At what share of Os replaced by Ru does the density of AlOs (CsCl type) come to 11.922 g/cm³, give or take 0.300 g/cm³? This search answers the question with PET-OMAD-S calculations run in UPET 0.3.1. Runs are available at 0, 25, 50, 75 and 100 % and at no other settings.

Starting at 50 %, we get a result of 10.789 g/cm³. The value lies below the target. One point does not show the direction of change, so we try 100 % next and get 8.083 g/cm³. Fitting a straight line through the last two runs, we expect the target near 29 %. The closest setting available is 25 %, and there the result is 12.128 g/cm³. That meets the target: at 25 % the result is 12.128 g/cm³, found after three runs.